Which of 14 crystals that contain tin has a minimum direct gap of 3.537 eV, within 0.200 eV? We calculate the minimum direct gap one candidate at a time with HSE06 in VASP. All structures had previously been relaxed with PBEsol, a different method from the one used for the properties. The following table collects the mean atomic mass, which is known in advance for all candidates.

```
candidate           mean atomic mass (u)
CdSnPbS3 (P3m1)                       89
HfTi2SnO8 (P2)                        43
HfSnS3 (Pnma)                         79
Cs2SnBr6 (Fm-3m)                      96
SiSn (I2_12_12_1)                     73
Si2SnO6 (C222)                        30
Ti2SnPbO6 (Fm-3m)                     52
PdSnS (Pca2_1)                        86
SnPb4Se5 (I4/mmm)                    134
SnPb2Te2Se (P-3m1)                   145
TiSn3O8 (I-42m)                       44
Ba2GeSnO6 (P4/mmm)                    56
SiSnS4 (C2)                           46
Si3Ge4Sn (Amm2)                       62
```

The choice of candidates was guided by earlier results for crystals that contain tin, in which a higher mean atomic mass mostly came with a smaller minimum direct gap.

For the first candidate, PdSnS, the calculation gives 0.523 eV. The value falls short of the target, so the next candidate has a lower mean atomic mass. This is Si2SnO6, with 30 u, and it gives 5.130 eV. To bring the result down, we choose a crystal with a higher mean atomic mass, Si3Ge4Sn at 62 u, which gives 0.724 eV. From the last two results, a linear estimate suggests a mean atomic mass of about 42 u. Among the remaining crystals, HfTi2SnO8 (43 u) lies nearest and gives 4.837 eV. The result is above the target, so Ba2GeSnO6, with a higher mean atomic mass of 56 u, is calculated next and gives 2.108 eV. To raise the result, we choose a crystal with a lower mean atomic mass, TiSn3O8 at 44 u, which gives 3.587 eV. Its value matches the target of 3.537 eV within the tolerance, so this crystal is the one the search was looking for.